I tried to determine the biaxial strain in the (010) plane at which ReMo3S8 (Imm2) reaches a volume per atom of 17.6 Å³, allowing a deviation of 0.1 Å³. All runs were done with PBE+D3(BJ) in VASP 6.6.1. I could only run the calculations at 0, +0.5, +1 and +1.5 %.

For a starting point I chose 0 %. This gave 17.2 Å³. The value so far was too low. Since stretching a crystal usually gives it more volume, I moved to +1 %, which gave 17.4 Å³. The last step went the right way but not far enough, so I went further on to +1.5 %. This gave 17.6 Å³. Because this result is within the tolerance of the target, I did not need any further runs.